The aim is to identify one of 13 crystals that contain beryllium with a Young's modulus of 146.22 GPa, accurate to 4.00 GPa, and MACE-MPA-0+D3(BJ) calculations in MACE are carried out candidate by candidate. The table below lists the mean nearest-neighbour distance of each candidate, taken from earlier calculations.

| candidate | structure | mean nearest-neighbour distance (Å) |
|---|---|---|
| Zn3BeCd4Se8 | Pm | 2.45 |
| MgBeCd2Te4 | Cm | 2.62 |
| Be2SiGeAs2P2 | P1 | 2.20 |
| CaBeO4 | P2_1/c | 1.70 |
| Zn3Be2HgS6 | P3m1 | 2.24 |
| Zn3Be2Se2S3 | R3m | 2.26 |
| MgZn2Be2O5 | Cm | 1.76 |
| ZnBe3TeSe2S | Cm | 2.23 |
| ZnBe3Te3S | R3m | 2.30 |
| Be2SiGeAs3P | P1 | 2.21 |
| Be4CdTe4S | Imm2 | 2.35 |
| ZnBe6CdO8 | Imm2 | 1.66 |
| Zn2Be3Cd2S7 | R3m | 2.20 |

The choice of candidates was guided by earlier results for crystals that contain beryllium, in which a larger mean nearest-neighbour distance is mostly accompanied by a lower Young's modulus.

The search starts with Be2SiGeAs2P2, for which the calculation gives 125.88 GPa. Too low a result leads next to CaBeO4, whose mean nearest-neighbour distance of 1.70 Å is smaller, and the calculation gives 128.42 GPa. Since the target is undershot, the next candidate is ZnBe6CdO8, whose mean nearest-neighbour distance is smaller at 1.66 Å, and it returns 144.21 GPa. This value matches the target of 146.22 GPa within the tolerance, so this crystal is the one sought.